**Ta2Nb3WC3N3 (P31m): setting the lattice parameter c through the choice of share of Nb replaced by Mo**

I searched for the share of Nb replaced by Mo that gives Ta2Nb3WC3N3 (P31m) a lattice parameter c of 5.5523 Å, accepting a deviation of 0.0010 Å. All runs used r2SCAN with VASP. It should be said that the calculations are restricted to 0, 33.3, 66.7 and 100 %.

At 0 %, the calculation gives 5.5133 Å. With the first run at the end of the available range giving a value that is too low, all remaining settings lie on one side of it. Of these, 66.7 % is tried next and gives 5.5497 Å. Since the previous step helped but did not suffice, 100 % was tried next and gave 5.5528 Å. This agrees with 5.5523 Å within the tolerance, so no further runs are needed. An interpolation between the runs places 5.5523 Å itself near 94.6 %.

For completeness, the runs are listed here in the order in which they were done.

```
share replaced (%)   c (Å)
0                   5.5133
66.7                5.5497
100                 5.5528
```